Which of these 12 crystals of space group I4/mmm has a Debye temperature of 298.9 K, within 10.0 K? The Debye temperature is calculated with SevenNet-0 in SevenNet, one candidate at a time.

The mean nearest-neighbour distance of each candidate comes from earlier calculations and is collected in the following table.

```
candidate   mean nearest-neighbour distance (Å)
CaLa2Cu2O6                                2.119
CaMg2Sn2S5                                2.637
SrCaCr2O4                                 2.175
WGe2                                      2.692
La2CuS4                                   2.568
CaLaBi                                    3.263
K2MgH4                                    2.240
Hf2Nb2C3                                  2.237
Nb2W2C3                                   2.158
Sn4PbTe4Se                                3.139
Sr4As2O                                   2.760
Sr4Hf3O10                                 2.209
```

Earlier results for crystals of space group I4/mmm show that those with a larger mean nearest-neighbour distance mostly have a lower Debye temperature, which helps guide the choice.

The search starts with CaLaBi, which gives 145.0 K. To bring the value up, a crystal with a smaller mean nearest-neighbour distance is needed. Sr4As2O, with a mean nearest-neighbour distance of 2.760 Å, gives 227.9 K. From a straight line through the last two points, the target corresponds to a mean nearest-neighbour distance of roughly 2.329 Å. Among the remaining crystals, K2MgH4 with 2.240 Å comes closest. It gives 451.1 K. A linear estimate from the last two results points to a mean nearest-neighbour distance of about 2.595 Å. La2CuS4, at 2.568 Å, is the nearest of those left, and its result is 272.6 K. After four runs, the search ends without a match. The results so far and the rule that guided the search point to a mean nearest-neighbour distance between 2.240 Å and 2.568 Å, but none of the untried candidates falls in that range. The closest result was that of La2CuS4, at 272.6 K.